Choosing the strain along [100] under uniaxial stress at which Sn2OF2 (P4_2/nmc) attains a required density

We want the strain along [100] under uniaxial stress at which Sn2OF2 (P4_2/nmc) has a density of 5.540 g/cm³, within 0.009 g/cm³. To find it, runs are made with r2SCAN in VASP. The choice of settings is limited to 0, +1, +2 and +3 %, and no further values can be calculated.

At +3 %, the starting point, the result is 5.523 g/cm³. So far the result is too low. Given that stretching a crystal usually lowers its density, the setting on the side indicated is +1 %, and it yields 5.597 g/cm³.

Between +1 % and +3 % the value passes through the target. A run at +2 %, within that range, gives 5.567 g/cm³. The target of 5.540 g/cm³ lies between the results for +2 % and +3 %, which are neighbouring settings, yet neither result falls within the tolerance. The closer of the two is +3 %, with 5.523 g/cm³. A straight line between the two results reaches the target at about +2.6 %.

The table below lists every run described above, in the order in which it was carried out.

\begin{tabular}{lr}
\hline
strain (\%) & density (g/cm³) \\
\hline
3 & 5.523 \\
1 & 5.597 \\
2 & 5.567 \\
\hline
\end{tabular}